Target effective electron mass within crystals that contain hafnium: candidate search

From 12 crystals that contain hafnium, a crystal with an effective electron mass of 0.261 mₑ, within 0.020 mₑ, is to be found. Candidates are calculated singly with PBE in GPAW. The calculations were based on structures previously relaxed with PBEsol.

The table below lists the minimum direct gap of every candidate, as obtained in earlier calculations.

```
candidate   structure  minimum direct gap (eV)
BaHf2PbO6        Amm2                    3.932
BaHfAl2O6         R32                    3.299
HfGe2SnO8         I-4                    2.514
Y2HfGeO7           Cm                    4.507
HfAg4Se2S2    P-42_1m                    1.296
HfGeO4         I4_1/a                    4.402
HfSi2N4           R3m                    2.454
HfZn2GeO6          R3                    3.132
HfZn2SnO6          R3                    2.756
Zr2HfO6            C2                    4.709
HfTiPb2O6       Fm-3m                    2.530
HfGeSn2O8        Pmmm                    1.078
```

The choice is guided by a trend seen in earlier results for crystals that contain hafnium: the minimum direct gap and the effective electron mass mostly rise together.

BaHfAl2O6 is calculated first, giving 0.547 mₑ. Too high. A smaller minimum direct gap is chosen next, that of HfSi2N4 (2.454 eV), which yields 0.327 mₑ. Since the value is too high, HfAg4Se2S2 is calculated next for its smaller minimum direct gap of 1.296 eV. The result is 0.275 mₑ. With three runs made in total, this crystal is identified as the one sought.